This section determines the biaxial strain in the (100) plane that gives ZrO2 (P2_1/c) an in-plane stress of -7.38 GPa, within 0.70 GPa, from rigid-ion Morse calculations in LAMMPS. The available settings are limited to -1.6, -0.8, +0.8 and +1.6 %.

Our starting point is -0.8 %, with a result of -3.71 GPa. The current value is too high. Since more stretching needs more tensile stress, the next run uses -1.6 % and gives -7.47 GPa. The search therefore ends after two runs, since the result falls within the tolerance. Interpolation between the runs gives about -1.581 % as the setting for exactly -7.38 GPa.